Using SevenNet-0+D3(BJ) in SevenNet, I look for the share of La replaced by Y at which the mean nearest-neighbour distance of La2Zr2O7 (Fd-3m) equals 2.148 Å, within 0.002 Å. Keep in mind that the calculations cover just 0, 25, 50, 75 and 100 %. Values in between were not computed.

Starting at 0 %, I obtain 2.179 Å.
My first run already used a setting at one end of the range, and its value came out too high. That leaves only settings on one side, so I try 25 % next. It gives 2.163 Å.
According to a linear estimate from the last two runs, about 48 % should hit the target. The nearest available choice is 50 %. It yields 2.158 Å.
The linear estimate from the last two runs is about 100 %. I use 100 %, the nearest available setting, which gives 2.148 Å.
The result lies within the tolerance, so I am done after four runs.